Matching a target band gap in BaZrO3 (cubic perovskite) by varying the shear strain between [110] and [001]

The target is a band gap of 4.65 eV for BaZrO3 (cubic perovskite), to within 0.01 eV. Runs with HSE06 in Quantum ESPRESSO 7.5 at different values of the shear strain between [110] and [001] are used to locate it. Structural relaxation had been done separately, with r2SCAN, prior to the calculations reported here. We were able to run the calculations at 0, +1.5, +3 and +4.5 %, and at no other settings.

The initial setting is +4.5 %, and it gives 4.43 eV. Since the value from the first run is too low and that run already used the end of the range, every remaining candidate lies on one side. The next candidate, +3 %, gives 4.51 eV. Drawing a straight line through the two most recent points gives roughly +0.4 % for the target. The closest setting we can use is 0 %, and it yields 4.66 eV. This is within the tolerance, and the search ends with three runs in total.